Among 10 crystals that contain strontium, one with a density of states near the Fermi level of 0.31 states/eV per atom within 0.02 states/eV per atom is searched for. Each candidate is calculated in turn with PBEsol using CP2K.

For each candidate, the volume per atom from previous calculations is shown in the table below.

| candidate | structure | volume per atom (Å³) |
|---|---|---|
| SrPtGe3 | I4mm | 20.800 |
| Sr2ZrRuO6 | I4/m | 13.024 |
| Sr2Ti2P2OF2 | I4/mmm | 16.821 |
| Sr2NbPO6 | P4/mmm | 12.644 |
| SrRh2P2 | I4/mmm | 18.107 |
| SrMgH4 | P4/mmm | 12.223 |
| Sr2MgReS6 | Fm-3m | 21.931 |
| Sr2CdPt | R3m | 35.319 |
| SrFe2As2 | I4/mmm | 17.537 |
| Sr2PdSe3 | Immm | 26.653 |

Among crystals that contain strontium, a larger volume per atom has mostly been found together with a higher density of states near the Fermi level in earlier calculations, and the search is guided accordingly.

For SrMgH4, the first candidate, the density of states near the Fermi level comes out as 0.06 states/eV per atom.

This is too low, so a crystal with a larger volume per atom is taken next: SrPtGe3, with 20.800 Å³. It gives 0.31 states/eV per atom.

The search among the crystals ends here, since this one fulfils the condition.